### Search among crystals of space group P4/mmm that contain tin for a given c-axis product of resistivity and mean free path

Which of 9 crystals of space group P4/mmm that contain tin has a c-axis product of resistivity and mean free path of 11.427 ×10⁻¹⁶ Ω m² within 0.200 ×10⁻¹⁶ Ω m² is determined by r2SCAN calculations in the unnamed plane-wave code, one candidate at a time.

Each candidate's volume per atom, as obtained in earlier calculations, is given in the table.

| candidate | volume per atom (Å³) |
|---|---|
| CoNiSn2 | 15.304 |
| InCuSn2 | 22.668 |
| AgAu2Sn | 19.344 |
| AuPdSn4 | 23.936 |
| CoAuSn4 | 22.145 |
| InAg2Sn | 21.064 |
| AgPd2Sn | 16.878 |
| InAuSn2 | 23.962 |
| NiAuSn4 | 22.684 |

Earlier results for crystals of space group P4/mmm that contain tin show that those with a larger volume per atom mostly have a smaller c-axis product of resistivity and mean free path, which guides the choice.

The first candidate is AuPdSn4, with a c-axis product of resistivity and mean free path of 10.836 ×10⁻¹⁶ Ω m².

Too low, so we move to a smaller volume per atom: NiAuSn4, with 22.684 Å³, gives 11.450 ×10⁻¹⁶ Ω m².

The result is within tolerance, and the search ends with this crystal after two runs.